I sought the share of Ge replaced by Si at which the volume per atom of TiNiGe (Pnma) comes to 13.75 Å³ with a tolerance of 0.04 Å³, running SevenNet-l3i5 calculations in SevenNet at several settings. The available data are limited to the settings 0, 25, 50, 75 and 100 %.

A first calculation at 100 % yields 13.22 Å³. I began at one end of the range of settings, and the result there was too low. All remaining candidates lie on the opposite side, so the second run uses 50 %. It gives 13.63 Å³. The straight line through the previous two results meets the target near 35 %. I chose 25 % as the closest setting and obtained 13.83 Å³. I have to conclude that none of the available settings is within the tolerance. The results for the neighbours 25 % and 50 % bracket the target of 13.75 Å³. Of these, 25 % comes closest, giving 13.83 Å³. A straight line through the two results would meet the target at roughly 35 %.